# Finding the biaxial strain in the (001) plane that gives TiH2 (fluorite) a target density of states near the Fermi level

Calculations with r2SCAN in the unnamed plane-wave code are used to find out at which biaxial strain in the (001) plane the density of states near the Fermi level of TiH2 (fluorite) equals 0.306 states/eV per atom, to within 0.020 states/eV per atom. The set of settings for which runs can be carried out is fixed to -4.5, -3, -1.5 and 0 %.

The search starts at 0 %, where the result is 0.553 states/eV per atom. Because the first run was made at an extreme setting and came out too high, every remaining choice lies on one side of it. The workflow therefore moves to −1.5 %, and this run returns 0.439 states/eV per atom. From the last two runs, a linear estimate puts the target at about −3.2 %. The run is made at −3 %, the nearest available setting, and gives 0.314 states/eV per atom. This value matches 0.306 states/eV per atom within the tolerance, which ends the search.